Which of 12 crystals of space group P6/mmm that contain boron has an entropy at 298 K of 10.64 J/(K·mol of atoms), within 0.60 J/(K·mol of atoms)? The entropy at 298 K is calculated for one candidate at a time, with PBEsol in Quantum ESPRESSO 7.5. Known beforehand is the mean atomic mass of each candidate:

\begin{tabular}{lr}
\hline
candidate & mean atomic mass (u) \\
\hline
HfB2 & 66.70 \\
MgB2 & 15.31 \\
YB2 & 36.84 \\
YRu3B2 & 68.96 \\
VB2 & 24.19 \\
ZrB2 & 37.61 \\
MgTi3B8 & 21.20 \\
Mg3TiB8 & 17.27 \\
TaB2 & 67.52 \\
LaRu3B2 & 77.29 \\
NbB2 & 38.18 \\
AlB2 & 16.20 \\
\hline
\end{tabular}

Among crystals of space group P6/mmm that contain boron, a higher mean atomic mass mostly goes with a higher entropy at 298 K. Earlier results show this. We use it to pick the next candidate.

We start with ZrB2. The result is 11.63 J/(K·mol of atoms). The value is above the target. Next is YB2, with a lower mean atomic mass of 36.84 u. It gives 15.40 J/(K·mol of atoms). This goes against the rule of thumb. YB2 moved the result away from the target. Other factors matter besides mean atomic mass. The search continues. Since the value is above the target, a crystal with a lower mean atomic mass is chosen next. This is Mg3TiB8, at 17.27 u, and it gives 11.10 J/(K·mol of atoms). That is close enough to 10.64 J/(K·mol of atoms). The search ends after three runs.